## Finding the pressure that gives SnPbTeS (R3m) a chosen minimum direct gap

We want to know at which pressure the minimum direct gap of SnPbTeS (R3m) comes to 0.33 eV, allowing a deviation of 0.01 eV. Calculations with r2SCAN in GPAW 26.7.0 give the answer. The crystal structures were relaxed beforehand with PBE, a different method from the one used for these calculations. You may choose only among 0, 0.5, 1 and 2 GPa, since no other settings can be run.

The first run, at 0.5 GPa, gives 0.38 eV. We are above the target, but one run cannot tell us the direction. A second run at 0 GPa gives 0.46 eV. The last two runs define a straight line, which crosses the target at about 0.81 GPa. At 1 GPa, the nearest available setting, the result is 0.33 eV. With this result close enough to 0.33 eV, the search ends after three runs.